**Matching a set formation energy: survey of crystals that contain cadmium**

The task is to find which of 12 crystals that contain cadmium has a formation energy of -1.51 eV/atom, to within 0.05 eV/atom. The formation energy is calculated for one candidate at a time with MACE-MPA-0 in MACE 0.3.16.

The volume per atom of each candidate is known from earlier calculations and is listed below.

```
candidate,structure,volume per atom (Å³)
Cd2PI,R-3m,26.160
Mg2ZnCdSe4,R-3m,21.194
ZnCdO2,Pm,11.882
ZnCd5O6,Cm,15.332
ZnAl3GaCdO8,R3m,10.549
Mg2Zn2CdSe5,Imm2,26.312
Zn2CdHgS4,P3m1,23.333
Zn2CdTe3,Cmc2_1,32.005
CdSnTeS,R3m,27.109
ZnCd2NiSe4,Pm,25.536
MgZn3Cd2O6,C2,13.759
ZnCdGeO4,Pmc2_1,11.158
```

Among crystals that contain cadmium, a larger volume per atom has generally gone with a higher formation energy in earlier results, and the search is steered accordingly.

The first calculation, for Zn2CdTe3, yields -0.49 eV/atom. Since the value is too high, the search moves to a smaller volume per atom and takes Zn2CdHgS4 (23.333 Å³), which yields -0.57 eV/atom. The value exceeds the target. We therefore moved to ZnCdO2, whose volume per atom is smaller at 11.882 Å³, and obtained -1.25 eV/atom. Being too high, this points towards a smaller volume per atom. The candidate ZnAl3GaCdO8, with a volume per atom of 10.549 Å³, gives -2.46 eV/atom. The straight line through the two latest results meets the target at a volume per atom of about 11.596 Å³. Among the remaining crystals ZnCdGeO4, with 11.158 Å³, is closest, and its result is -1.51 eV/atom. The result lies within tolerance of the target of -1.51 eV/atom, so the search closes with this crystal.